I wanted to find the thickness of a film with (111) faces at which Mg2Sn (antifluorite) has an ionisation energy of 3.343 eV (tolerance 0.020 eV), so I ran GPAW 26.7.0 with PBE at several settings. Of all the settings, only 3.9, 7.9, 11.8 and 15.7 Å are open to me for runs.

My first run, at 11.8 Å, gave 3.390 eV.

The value was above the target. Since a single run doesn't show the direction, I made a second one at 15.7 Å, which gave 3.333 eV.

This meets the target of 3.343 eV within the tolerance, and I ended the search after two runs.